# The volume per atom of Ti5MoN6 (C2/m) as a function of strain along [001] under uniaxial stress

The aim is to determine at which strain along [001] under uniaxial stress the volume per atom of Ti5MoN6 (C2/m) reaches 9.504 Å³, within 0.008 Å³. This is addressed with calculations at the r2SCAN level in VASP 6.6.1. Calculations are available only at -3.6, -2.4, -1.2 and 0 %.

The first run, at 0 %, gives 9.618 Å³. Stretching a crystal usually gives it more volume, as is known. As the value so far is too high, the search continues with -1.2 %, which produces 9.565 Å³. On a linear estimate from the last two points, the target would be met at about -2.6 %. A run at -2.4 %, the nearest setting available, gives 9.509 Å³. With this result inside the tolerance, the search is complete after three runs.

The table below summarises every run described above, in the sequence in which it was performed.

| strain (%) | volume per atom (Å³) |
|---|---|
| 0 | 9.618 |
| -1.2 | 9.565 |
| -2.4 | 9.509 |